### Worked solution: a target maximum zone-centre phonon frequency without LO shift among crystals that contain titanium

Problem: which of 10 crystals that contain titanium has a maximum zone-centre phonon frequency without LO shift of 736.89 cm⁻¹, within 20.00 cm⁻¹? I calculate the maximum zone-centre phonon frequency without LO shift with PET-OMat-S in UPET, one candidate at a time. Here is the mean nearest-neighbour distance of each candidate as known from earlier calculations.

| candidate | mean nearest-neighbour distance (Å) |
|---|---|
| TiZnCO (R3m) | 1.938 |
| HfTiV2O8 (P2) | 1.919 |
| ZrHf2TiN4 (P2/m) | 2.234 |
| ZrTi2Nb2N5 (Imm2) | 2.161 |
| TiTaRe2 (P4mm) | 2.728 |
| Hf2TiWO8 (Cmm2) | 2.029 |
| TiVO4 (Pnc2) | 1.899 |
| TiNbAl2Cu4 (Pmm2) | 2.661 |
| HfTi7Si8 (Pm) | 2.496 |
| MgTi (R-3m) | 2.920 |

In earlier results for crystals that contain titanium, the maximum zone-centre phonon frequency without LO shift is mostly lower when the mean nearest-neighbour distance is larger. This tells me which candidate to try. I begin with ZrTi2Nb2N5 and get a maximum zone-centre phonon frequency without LO shift of 556.16 cm⁻¹. Too low. I move to a smaller mean nearest-neighbour distance and choose TiVO4 (1.899 Å), which gives 749.60 cm⁻¹. That matches the target of 736.89 cm⁻¹ within the tolerance, so I stop here.